Searching crystals of space group R-3m for a target density

Our goal is a density of 8.08 g/cm³, within 0.20 g/cm³, among 8 crystals of space group R-3m. We run PBEsol in Quantum ESPRESSO on one candidate at a time.

We already know the mean atomic mass of all candidates. Here it is:

```
candidate  mean atomic mass (u)
MgSnN2                       43
YSc2Al2N5                    30
Ca4GaSb                      59
GaHgTe2                     131
Pb2IN                       139
NaP3                         29
SrGe2PbO6                    54
TaCr4C5                      45
```

We can use a trend from earlier results here. For crystals of space group R-3m, those with a higher mean atomic mass mostly also have a higher density.

We start with GaHgTe2, which gives 8.51 g/cm³. Too high. We pick SrGe2PbO6, whose mean atomic mass is lower at 54 u, and obtain 7.96 g/cm³. This is the crystal we were looking for, so the search stops here.